Locating a wanted heat capacity at 300 K among crystals that contain ruthenium

Among 13 crystals that contain ruthenium, the search looks for a heat capacity at 300 K of 23.9 J/(K·mol of atoms), within 0.1 J/(K·mol of atoms). Each candidate receives its own calculation with PET-OMAD-S in UPET 0.3.1.

Below, the table shows the mean atomic mass of each candidate, available beforehand.

```
candidate	mean atomic mass (u)
NbAlRu2 (Heusler)	81
RuB2 (Fddd)	41
IrRu2 (CdI2 type)	131
Sc3ZrRu4 (Im-3m)	79
Ti2AlRu (P4/mmm)	56
AlGaRu2 (Heusler)	75
NiRu (P4/mmm)	80
RuMoSi (half-Heusler)	75
LiGa2Ru (Heusler)	62
ScZrRu2 (P4/mmm)	85
TaRuN (P4/nmm)	99
Al8Ru3Os (Immm)	59
AlRu2W (Heusler)	103
```

For crystals that contain ruthenium, earlier results link a higher mean atomic mass to a higher heat capacity at 300 K in most cases. The choice of the next candidate follows this trend.

NbAlRu2 comes first and gives 22.8 J/(K·mol of atoms). The value is too low, so TaRuN, with a higher mean atomic mass of 99 u, comes next and gives 20.7 J/(K·mol of atoms). Contrary to the rule of thumb, the value for TaRuN lies further from the target, so other factors besides the mean atomic mass play a part. Since the value lies below the target, the search picks IrRu2, whose mean atomic mass of 131 u is higher. It gives 23.9 J/(K·mol of atoms). The crystal therefore fits the target, which ends the search.